Si3GeO8 (C2/m): the share of O replaced by N that gives a chosen lattice parameter a

The lattice parameter a of Si3GeO8 (C2/m) should reach 8.515 Å within 0.002 Å. The share of O replaced by N is varied to find the point. Method: PBEsol, program: Quantum ESPRESSO. The choice is limited to 0, 4.17, 6.25 and 12.5 %. Runs at other settings are not possible.

At 0 %, the first calculation gives 8.492 Å.

Run one was at an extreme setting. The value was below the target. Only one direction is left to search. 6.25 % was tried next. Result: 8.515 Å.

The target was 8.515 Å. This result is within the tolerance. No further runs are needed.